The aim is the biaxial strain in the (0001) plane at which GaIn3Se2S2 (P3m1) has a minimum direct gap of 1.131 eV (tolerance 0.030 eV). Runs were done with PBE+D3(BJ) in VASP. Only -3.6, -2.4, -1.2 and 0 % can be run, and nothing in between.

At 0 % the result is 0.665 eV.
Too low at the extreme setting means the remaining settings are all on one side. The next run uses −1.2 % and returns 0.889 eV.
From a linear estimate the target lies at about −2.5 %, so next is −2.4 %, the closest available. It gives 1.111 eV.
This meets the target within the tolerance. Total: three runs.

All runs described above, in the order they were made:

```
strain (%)	minimum direct gap (eV)
0	0.665
-1.2	0.889
-2.4	1.111
```